Identifying a crystal with a specified band gap among crystals that contain zinc

The question is which of 9 crystals that contain zinc has a band gap within 0.08 eV of 2.02 eV. rev-vdW-DF2 calculations in CP2K are done for one candidate at a time. All structures used here had previously been relaxed with r2SCAN. For all candidates the mean atomic mass is known in advance. The values are:

| candidate | structure | mean atomic mass (u) |
|---|---|---|
| ZnAu2SnSe4 | I-42m | 111.74 |
| Zn6Cd6TeSe2S9 | P31m | 68.37 |
| ZnS | zinc blende | 48.72 |
| ZrZn | CsCl type | 78.30 |
| Zn2Hg2TeSe2S | P3m1 | 106.19 |
| Zn3Te2Se | P3m1 | 88.39 |
| ZnSiPbSe4 | I-4 | 88.08 |
| ZnAu2SnTe4 | I-42m | 136.05 |
| ZnS | R3m | 48.72 |

For crystals that contain zinc, earlier results indicate that the band gap is mostly smaller when the mean atomic mass is higher. This rule guided the next choice.

1. The first calculation is for Zn6Cd6TeSe2S9 and gives 0.84 eV.
2. The value is under the target. Next is ZnS (zinc blende), whose mean atomic mass is lower, at 48.72 u. The result is 1.97 eV.

Since the result agrees with 2.02 eV, this crystal is the one that was looked for.